To establish the pressure at which the volume per atom of TiAl (P4/mmm) equaled 16.185 Å³ to within 0.050 Å³, a series of PBE calculations was run in Quantum ESPRESSO. Only the settings 0, 3, 6 and 9 GPa were available for the calculations.

The starting point was 9 GPa, with a result of 15.126 Å³. The result was too low, so the next setting was taken on the side indicated by the relation that pressure lowers the volume per atom. 3 GPa was then calculated, giving 15.808 Å³. A linear estimate based on the last two runs gave about -0.3 GPa, and the next calculation was made at the nearest setting, 0 GPa. It gave 16.210 Å³. This met the target of 16.185 Å³ within the tolerance, completing the search after three runs.